To find out at which biaxial strain in the (100) plane the minimum direct gap of MgScGaSnN4 (Pm) equals 1.03 eV within 0.01 eV, a series of PBEsol runs was made in the unnamed code. We only have calculations at 0, +1.2, +2.4 and +3.6 %, so those are the settings to choose from.

The search begins at 0 %, with a result of 1.23 eV. An extreme setting was tried first. The value there is too high. Only one direction is left open. Setting +1.2 % is run next. It yields 1.18 eV.

Right direction, too small a step. A run further along, at +2.4 %, comes out at 1.12 eV. From the last two runs, a linear estimate gives roughly +4.2 %. The next run is at +3.6 %, the nearest available, and gives 1.03 eV. That counts as a match for the target, and the search ends here after four runs.